I wanted to know at which share of Ti replaced by Sn the mean nearest-neighbour distance of HfTi3O8 (P3m1) reaches 1.845 Å, within 0.005 Å. I answered this with calculations using PBE in VASP. I can only run the calculation at the following settings: 0, 33.3, 66.7 and 100 %.

The first run, at 66.7 %, gives 1.883 Å.
The value is too high. With a single run the direction is not yet clear, so I tried 33.3 % next, which gives 1.846 Å.
That result lies close enough to the target of 1.845 Å, and the search stops after two runs.